Screening crystals of space group Cm for a target effective electron mass

Which of 12 crystals of space group Cm has an effective electron mass of 2.28 mₑ, to within 0.08 mₑ? To answer this, candidates are calculated one after another with r2SCAN, using VASP 6.6.1. All calculations start from structures that had previously been relaxed with PBE.

The minimum direct gap of each candidate is known from earlier calculations and is listed below.

| candidate | minimum direct gap (eV) |
|---|---|
| La2LuY3O9 | 4.2 |
| MgGeO3 | 0.6 |
| Ta2O5 | 3.5 |
| Mg3ZnSe4 | 2.6 |
| In2GeSnO7 | 2.2 |
| HfIn2GeO7 | 3.0 |
| Sc2SiGeO7 | 5.1 |
| Cd2Pb8Te5S5 | 1.2 |
| Ge2Sn2Te3Se | 0.6 |
| Y2GaInN4 | 1.3 |
| ScGaN2 | 3.2 |
| Al3Ga4InN8 | 2.2 |

For crystals of space group Cm, a larger minimum direct gap has mostly been accompanied by a larger effective electron mass in earlier results. This relation is used to direct the search.

The first candidate is Ge2Sn2Te3Se, whose effective electron mass comes out as 0.20 mₑ. Since the value falls short of the target, the next candidate was chosen with a larger minimum direct gap. This is La2LuY3O9, at 4.2 eV, and the result was 1.19 mₑ. As the value is too low, the search moved to a larger minimum direct gap, taking Sc2SiGeO7 (5.1 eV). The outcome was 2.27 mₑ. This crystal is therefore the one sought, and the search is concluded after three runs.